Screening films with (111) faces by net spin moment per atom

We look for a crystal among 11 films with (111) faces whose net spin moment per atom is 0.859 μB, within 0.070 μB. The net spin moment per atom is calculated with LDA, using SIESTA, for one candidate after the other. Note the two steps: the structures were relaxed with PBE, and the properties were calculated afterwards with a different method.

The density of states near the Fermi level of each candidate is known from earlier calculations and is listed below.

```
candidate       crystal structure                     film  DOS within 0.2 eV of the Fermi level (states/eV per atom)
Ni(111)                       fcc                   12.2 Å                                                        1.9
Ga2Fe3Ni3(111)                  –   8 Å, Ni at the surface                                                        0.9
Ga2Fe3Pt3(111)                  –   8 Å, Pt at the surface                                                        0.8
NiPt3(111)             Cu3Au type                    9.0 Å                                                        1.8
VAg3(111)              Cu3Au type                    9.5 Å                                                        1.0
GaFe3(111)                      –   8 Å, Fe at the surface                                                        1.0
FeNi3(111)             Cu3Au type                    4.1 Å                                                        1.3
Mn3Ga2Fe3(111)                  –   8 Å, Mn at the surface                                                        1.3
Ta9Fe2(111)                     –  10 Å, Fe at the surface                                                        1.4
Fe(111)                       bcc                    9.8 Å                                                        1.2
Ni3Pt(111)             Cu3Au type                    8.4 Å                                                        1.9
```

The choice of candidate is guided by earlier results for films with (111) faces, in which a higher density of states near the Fermi level mostly came with a smaller net spin moment per atom. For Ta9Fe2(111), the first candidate, the calculated net spin moment per atom is 0.193 μB. Too low. The next choice is VAg3(111), with a lower density of states near the Fermi level of 1.0 states/eV per atom, and it yields 0.859 μB. Since this is close enough to 0.859 μB, we have found the crystal and stop here after two runs.